What pressure brings the volume per atom of AlCuF4 (Cmmm) to 11.979 Å³, within 0.020 Å³? This was settled by calculations with PBE+D3(BJ), using SIESTA. The settings at which runs are possible are limited to 0, 0.5, 1 and 2 GPa.

First, a run at 0 GPa was made, giving 12.053 Å³. So far the value is too high. The next setting, 0.5 GPa, was picked on the side indicated by the fact that pressure lowers the volume per atom, and it gave 11.968 Å³. This agrees with the target of 11.979 Å³ within the tolerance. In total, two runs were made. Exactly 11.979 Å³ would be obtained at about 0.435 GPa, as estimated by interpolation between the runs.